At what pressure does the lattice parameter b of YCuSO (Pmm2) come to 4.1912 Å, within 0.0040 Å? Calculations with PBEsol in ABINIT answer this. The available settings are limited to 0, 5, 10, 15 and 20 GPa.

The first run, at 15 GPa, gives 4.1766 Å.

Our current value is too low, and pressure usually shortens the lattice parameters. The search therefore moves to 5 GPa, which gives 4.2107 Å.

A straight line through the last two runs reaches the target at about 10.7 GPa. The nearest setting available is 10 GPa, which gives 4.1932 Å.

This is close enough to the target, and no further runs are needed.